Which of 13 crystals that contain cadmium has a transverse speed of sound of 1.769 km/s, to within 0.050 km/s? We calculate the transverse speed of sound for one candidate at a time, using PET-OMat-S+D3(BJ) in UPET 0.3.1. The table below lists the mean nearest-neighbour distance of each candidate, taken from earlier calculations.

| candidate | structure | mean nearest-neighbour distance (Å) |
|---|---|---|
| Cd2GeSnAsP3 | P1 | 2.4275 |
| Cd4SnS6 | Cc | 2.4766 |
| ZnCd5SeS5 | Cm | 2.4813 |
| Cd2Ge2AsP3 | C2 | 2.4001 |
| Cd2SeS | P3m1 | 2.5802 |
| Zn3CdTe2SeS | P3m1 | 2.5139 |
| Mg3Cd3Te4S2 | Pm | 2.6318 |
| Cd4TeS3 | P-4m2 | 2.5844 |
| Zn3CdTe2Se2 | P3m1 | 2.5478 |
| Cd2HgTe3 | I-4m2 | 2.8277 |
| HgCdTe2 | R3m | 2.8298 |
| ZnBeCdHgS4 | Cm | 2.2913 |
| Zn3CdO4 | Pmm2 | 2.0143 |

Earlier results for crystals that contain cadmium show that those with a larger mean nearest-neighbour distance mostly have a lower transverse speed of sound. We use this to guide our choice.

The search starts with Cd2Ge2AsP3, for which we obtain 2.626 km/s.

Since the value is too high, we look for a larger mean nearest-neighbour distance. HgCdTe2 has 2.8298 Å, and its result is 1.323 km/s.

If we draw a straight line through the last two results, the target falls at a mean nearest-neighbour distance of roughly 2.6827 Å. The closest remaining candidate is Mg3Cd3Te4S2 (2.6318 Å), which gives 1.685 km/s.

A straight line through the last two results puts the target at a mean nearest-neighbour distance of about 2.5859 Å. Of the crystals left, Cd4TeS3 comes nearest, with 2.5844 Å, and it gives 1.637 km/s.

Against the rule of thumb, Cd4TeS3 takes us further from the target. This shows that mean nearest-neighbour distance is not the only thing that matters, but we continue. Since the value is too low, we look for a smaller mean nearest-neighbour distance. Zn3CdTe2SeS has 2.5139 Å, and its result is 1.762 km/s.

That is close enough to the target of 1.769 km/s, so the search ends with this crystal.